We determine the share of Ni replaced by Pt at which the volume per atom of AlNi3 (Cu3Au type) reaches 12.768 Å³ within 0.200 Å³, using PBEsol calculations in the unnamed plane-wave code. Within this study, simulations are restricted to 0, 16.7, 50, 83.3 and 100 %.

We start at 16.7 % and obtain 11.616 Å³.

This is too low, and one run does not indicate the direction, so a second run at 83.3 % follows. It gives 14.021 Å³.

From a straight line through the two latest results, the target lies near 49 %. We use 50 %, the closest setting, and obtain 12.842 Å³.

Agreement with the target of 12.768 Å³ is within the tolerance, which concludes the search after three runs.

The complete sequence of calculations is summarized in the following table, in order of execution.

| share replaced (%) | volume per atom (Å³) |
|---|---|
| 16.7 | 11.616 |
| 83.3 | 14.021 |
| 50 | 12.842 |